Among 12 crystals that contain zinc, the task is to find a crystal whose band gap is 4.45 eV to within 0.20 eV. The band gap is calculated with mTASK, in VASP 6.6.1, candidate by candidate. The crystal structures had been relaxed beforehand with PBEsol. Known values of mean atomic mass for all candidates are as follows.

```
candidate           mean atomic mass (u)
ZnO (P6_3/mmc)                      40.7
Li2ZnSiS4 (I-4)                     29.4
ZnSe (P6_3/mmc)                     72.2
ZnAu2SiS4 (I-4)                     77.0
MgZnS2 (P3m1)                       38.5
Zn2GeSnAs4 (I-4)                    77.7
ZnAlPS (R3m)                        38.8
Zn4Ge2SnPbAs8 (C2)                  83.3
ZnMoO3 (R-3)                        41.9
CdZnS2 (P3m1)                       60.5
ZnAlAsS (R3m)                       49.8
Zn3Al3AsP2S3 (Cm)                   42.5
```

For crystals that contain zinc, earlier data link a higher mean atomic mass to a smaller band gap in most cases, and this steers the selection.

1. Starting with Li2ZnSiS4, the calculated band gap is 5.31 eV.
2. Too high, so the search moves to a higher mean atomic mass and takes ZnAlPS, with 38.8 u. The result is 3.57 eV.
3. Drawing a straight line through the last two points gives a mean atomic mass of roughly 34.0 u. Nearest among the rest is MgZnS2 (38.5 u), yielding 4.50 eV.

The result is close enough to the target, and the search among crystals stops here.